# Finding the strain along [1-100] under uniaxial stress that gives WN (WC type) a desired volume per atom

Calculations with LDA in SIESTA are used to determine the strain along [1-100] under uniaxial stress at which WN (WC type) reaches a volume per atom of 9.910 Å³, allowing a deviation of 0.008 Å³. Calculations are available only at -1.6, -0.8, 0, +0.8 and +1.6 %, so the answer can be given only in terms of these settings.

The first run, at 0 %, gives 9.948 Å³. The value obtained so far is too high, and since stretching a crystal usually gives it more volume, the next run was placed at -1.6 %, which gave 9.867 Å³. A straight line through the last two runs reaches the target at about -0.75 %. The nearest available setting is -0.8 %, which gives 9.908 Å³. No further calculation is required, as this result already lies within the tolerance.